Selecting from crystals of space group Pc by formation energy

Goal: among 15 crystals of space group Pc, find one with a formation energy of −1.4424 eV/atom within 0.1000 eV/atom. Each candidate is calculated in turn with PBEsol using VASP. Known values of the volume per atom, from earlier calculations, for each candidate:

| candidate | volume per atom (Å³) |
|---|---|
| AlGaInAs3 | 24.464 |
| Li2GeSnN2O2 | 11.969 |
| CdSe2C2 | 16.962 |
| CaZrHg2S4 | 23.259 |
| TaNbSb2 | 20.667 |
| GaInAsN | 18.798 |
| ZrTiO4 | 10.862 |
| ZrWN2O2 | 10.885 |
| Nb4Bi2SbAs | 20.684 |
| HfWO4 | 10.783 |
| TaNbAsP | 16.302 |
| ZnAg2SiSO3 | 14.238 |
| ZrGeO4 | 10.539 |
| KH2Br2ClO | 22.073 |
| ZnAg2SiO4 | 12.787 |

Guiding the choice is a trend from earlier results for crystals of space group Pc: those with a larger volume per atom mostly have a higher formation energy.

A first calculation, for AlGaInAs3, returns −0.2989 eV/atom. Above target, so the search moves to a smaller volume per atom: TaNbSb2 at 20.667 Å³ gives −0.1088 eV/atom. The result for TaNbSb2 moved away from the target, against the rule of thumb, so volume per atom is not all that counts. The search goes on. Since the result exceeds the target, ZnAg2SiSO3 follows, with a smaller volume per atom of 14.238 Å³, and yields −1.2197 eV/atom. Drawing a straight line through the last two points suggests a volume per atom of roughly 12.949 Å³, so ZnAg2SiO4 (12.787 Å³) is next. It gives −1.4519 eV/atom. The search ends here, after four runs: this crystal meets the target, −1.4424 eV/atom.